For Sb (R-3m), the strain along [0001] under uniaxial stress giving a uniaxial stress of 0.953 GPa within 0.100 GPa is located with PBEsol calculations in VASP 6.6.1. The accessible settings are limited to -2.4, -1.2, +1.2 and +2.4 %.

The first run, at -1.2 %, gives -0.545 GPa. The result is too low. It is known that more stretching needs more tensile stress, which points to +2.4 %. The run at +2.4 % gives 0.982 GPa. This is within tolerance of the target, and the search ends. An interpolation between the runs puts exactly 0.953 GPa at about +2.33 %.